## A target transverse speed of sound among crystals that contain selenium

This brief searches 12 crystals that contain selenium for a transverse speed of sound of 2.149 km/s within 0.020 km/s. Candidates are calculated one by one with PET-OMat-S in UPET. The candidates are listed below with their mean atomic mass, which is already known.

```
candidate             mean atomic mass (u)
SnPb2Se3 (P-3m1)                    128.34
GaAgHg2Se2S2 (Fmm2)                 100.10
Zn3HgSe2S2 (Cm)                      77.35
Ga4Ag2As2Se3S (C2)                   76.12
Nb2Mo2Se5S (Pm)                      80.46
Pb6Te2SeS3 (P2/m)                   139.46
Zn2Cd2SeS3 (P3m1)                    66.34
CrHSe2 (Cmcm)                        52.74
Mg2Zn5CdSe8 (R3m)                    69.98
Li4Al2Ga2Te5Se3 (P1)                 68.51
Mg2Cd2Te3Se (C2)                     91.90
Mg5TeSe3S (Imm2)                     51.81
```

In crystals that contain selenium, as earlier results show, a lower transverse speed of sound mostly accompanies a higher mean atomic mass. The search uses this as a guide.

The first candidate is Zn3HgSe2S2, with a transverse speed of sound of 2.092 km/s. The last result is too low, so a crystal with a lower mean atomic mass comes next: Mg2Zn5CdSe8, at 69.98 u. It gives 2.167 km/s. This crystal is the one sought, and the search ends.